**Tuning the lattice parameter c of HgSn2Pb2Te5 (P4mm) by pressure**

The aim was to find the pressure at which the lattice parameter c of HgSn2Pb2Te5 (P4mm) came to 15.940 Å, within 0.020 Å. The runs used r2SCAN in VASP. Only a fixed set of settings was available for the simulations: 0, 1, 2 and 4 GPa.

A first calculation at 2 GPa yielded 15.845 Å. With the current value too low, the search drew on a basic fact: pressure usually shortens the lattice parameters. Following it, the next run was made at 0 GPa and gave 16.051 Å. The last two runs, joined by a straight line, pointed to roughly 1.1 GPa. At 1 GPa, the closest setting on offer, the result was 15.939 Å. This result fell within the tolerance, so no further runs were needed. In all, the search took three runs.